This protocol describes a search for the strain along [001] under uniaxial stress at which the volume per atom of Ti2WSnS8 (C2/m) equals 21.26 Å³ within 0.03 Å³. All runs use PBE in VASP. In this protocol, the allowed settings are fixed to -2, -1, 0, +1 and +2 %. Intermediate settings cannot be run.

The starting point is 0 %, with a result of 21.41 Å³.

Known from physics: stretching a crystal usually gives it more volume. With the current value too high, the search moves to -2 % and obtains 21.14 Å³.

Drawing a straight line through the last two results, we expect the target near -1.1 %. The closest setting we can use is -1 %. It gives 21.28 Å³.

With 21.28 Å³ at -1 %, the target of 21.26 Å³ is reached. In total, three runs were needed.